# Tuning the minimum direct gap of Al3As2P (I-4m2) by strain along [100] under uniaxial stress

The task is to find the strain along [100] under uniaxial stress at which Al3As2P (I-4m2) has a minimum direct gap of 1.84 eV, to within 0.01 eV. The calculations use PBE+D3(BJ) in CP2K. The calculations can be set up for the following settings and no others: 0, +0.75, +1.5 and +2.25 %.

Starting at 0 % gives 1.89 eV. The first result, taken at an end of the range, was too high. This leaves only one direction open. Running with +1.5 % gives 1.79 eV. From the last two runs, a linear estimate gives roughly +0.75 %. The nearest setting is +0.75 %, with a result of 1.84 eV. This falls within the tolerance. The search is complete after three runs.